Which of these 12 crystals that contain potassium has a maximum zone-centre phonon frequency without LO shift of 364.39 cm⁻¹, give or take 30.00 cm⁻¹? We go through them one by one, computing the maximum zone-centre phonon frequency without LO shift with PBEsol in VASP.

Each candidate's volume per atom is already known from earlier calculations, and the table below lists them:

\begin{tabular}{lrr}
\hline
candidate & structure & volume per atom (Å³) \\
\hline
KHfPBr2 & P-6m2 & 30.262 \\
K2NaGaAs2 & Ibam & 26.988 \\
Cs2K3NaTeO2 & P-4m2 & 34.753 \\
KTa2AgO6 & R32 & 12.409 \\
KLaBrN & R3m & 24.697 \\
K2TaNbO6 & Pmm2 & 12.737 \\
K2AuP & Cmcm & 27.338 \\
KHgS & C2/m & 27.516 \\
KCdF3 & cubic perovskite & 17.003 \\
KClO3 & R3m & 16.227 \\
KSr2AsCl2 & P-6m2 & 30.865 \\
K2NiCl4 & P4/mmm & 27.836 \\
\hline
\end{tabular}

For crystals that contain potassium, earlier results show that the volume per atom and the maximum zone-centre phonon frequency without LO shift mostly move in opposite directions, with a larger volume per atom going along with a lower maximum zone-centre phonon frequency without LO shift, and that guides the search.

We start with KHgS, and its maximum zone-centre phonon frequency without LO shift comes out as 217.95 cm⁻¹. Since that is too low, KLaBrN, with a smaller volume per atom of 24.697 Å³, is next. Result: 369.41 cm⁻¹. With that result, close to 364.39 cm⁻¹, this crystal is the one the search was looking for.